The task is to find the biaxial strain in the (0001) plane at which GaInSb2 (R3m) has an in-plane stress of -0.753 GPa, within 0.100 GPa. The runs use PBEsol in VASP 6.6.1. The set of possible settings is fixed. It consists of -1.5, -0.75, +0.75 and +1.5 %.

The first run is at +1.5 %. It gives 1.346 GPa. Because more stretching needs more tensile stress and the current value is too high, the next setting to try is +0.75 %. This yields 0.700 GPa.

By a linear estimate the target lies near -0.94 %. The nearest setting available is -0.75 %. Result: -0.749 GPa. That meets the tolerance, and the search stops after three runs.